## Target longitudinal speed of sound among crystals that contain nitrogen

Which of 12 crystals that contain nitrogen has a longitudinal speed of sound of 7.795 km/s, within 0.100 km/s? The longitudinal speed of sound is calculated with PBEsol in VASP, one candidate at a time. Earlier calculations give the following values of volume per atom for the candidates.

```
candidate	structure	volume per atom (Å³)
Zr2HfNbN4	P-6m2	11.309
Y2AlN3	Immm	12.528
In2B3N5	Imm2	8.904
Al6As5N	P31m	20.142
HfNbCN	P4/mmm	11.200
RuAsN	Pmn2_1	12.305
NaSnN	P6_3mc	17.326
InNi3N	Pm-3m	11.151
ScAlIn2N4	Pm	13.825
Sc6In2CN	Fm-3m	17.762
TiInN2	P4/mmm	11.111
In2PN	P-4m2	20.020
```

Among crystals that contain nitrogen, those with a larger volume per atom have mostly had a lower longitudinal speed of sound in earlier results, and the search uses this as a guide.

1. The calculation for Al6As5N, chosen first, gives a longitudinal speed of sound of 6.124 km/s.
2. Since the value falls short of the target, a crystal with a smaller volume per atom is chosen next. This is ScAlIn2N4, at 13.825 Å³, which gives 6.516 km/s.
3. Too low. Moving to a smaller volume per atom, the next candidate is TiInN2 (11.111 Å³), with a result of 7.103 km/s.
4. With the result too low, the search turns to a smaller volume per atom. In2B3N5, with 8.904 Å³, gives 8.057 km/s.

The search ends without a match. From the results so far and the rule that guided the search, the wanted crystal should have a volume per atom between 8.904 Å³ and 11.111 Å³, but none of the untried candidates lies in that interval. The closest result was that of In2B3N5, at 8.057 km/s.